# Tuning the mean nearest-neighbour distance of NbMoN2 (P3m1) by shear strain between [1-100] and [0001]

This section describes a search for the shear strain between [1-100] and [0001] that brings the mean nearest-neighbour distance of NbMoN2 (P3m1) to 2.1924 Å, with a tolerance of 0.0008 Å. All runs use SevenNet-l3i5 in SevenNet 0.13.0. Calculations can be performed only at 0, +0.75, +1.5 and +2.25 %.

A first calculation at 0 % yields 2.1968 Å.
Because the first run was placed at the end of the available range and its value was too high, the search is restricted to the settings on one side. The next run uses +0.75 %, and 2.1921 Å is obtained.
The search therefore ends, the target of 2.1924 Å having been reached within the tolerance after two runs.